The aim here is to find, among 11 crystals that contain phosphorus, one with a Debye temperature of 377 K to within 9 K. Each candidate gets its own PBE calculation in VASP, one after the other. Here is the mean nearest-neighbour distance of every candidate, as found in earlier calculations.

| candidate | mean nearest-neighbour distance (Å) |
|---|---|
| BP (wurtzite) | 1.963 |
| Al4SbAsP2 (R3m) | 2.439 |
| AlGa3SbP3 (Amm2) | 2.422 |
| Ga5Sb2As2P (Imm2) | 2.487 |
| AlIn2As2P (Cm) | 2.486 |
| LiPSe2 (C2/m) | 2.408 |
| Al4GaAs2P3 (Imm2) | 2.403 |
| Ga7As2P5 (R3m) | 2.395 |
| GaInP2 (P3m1) | 2.446 |
| Cs2Rb2PI (R-3m) | 3.562 |
| Al2In2SbAs2P (Pmm2) | 2.534 |

Earlier results for crystals that contain phosphorus show that those with a larger mean nearest-neighbour distance mostly have a lower Debye temperature. We use this to guide the choice.

Starting with GaInP2, we get a Debye temperature of 341 K.

The value is too low, so we went for Ga7As2P5, which has a smaller mean nearest-neighbour distance of 2.395 Å. It gives 393 K.

To bring the value down to the target, we chose a crystal with a larger mean nearest-neighbour distance, namely AlGa3SbP3 at 2.422 Å. The result is 371 K.

That matches the target of 377 K, so this crystal is our answer and the search is done.